**Finding the strain along [010] under uniaxial stress that gives SrTi2PbO6 (Pmm2) a chosen minimum direct gap**

What strain along [010] under uniaxial stress brings the minimum direct gap of SrTi2PbO6 (Pmm2) to 2.32 eV? We accept anything within 0.03 eV and find it with PBE calculations in VASP 6.6.1. Keep in mind that runs are possible only at 0, +1.2, +2.4 and +3.6 %, and at no other setting.

The first run is at +1.2 %, and it gives 2.78 eV.

That is too high, and from one run we can't tell which way to go. So we try 0 % as well, which gives 2.86 eV.

Since the last step went the wrong way, we try +2.4 % on the opposite side and get 2.65 eV.

That step went the right way but not far enough, so we go on to +3.6 %. It gives 2.32 eV.

This result is close enough to the target of 2.32 eV, which ends the search.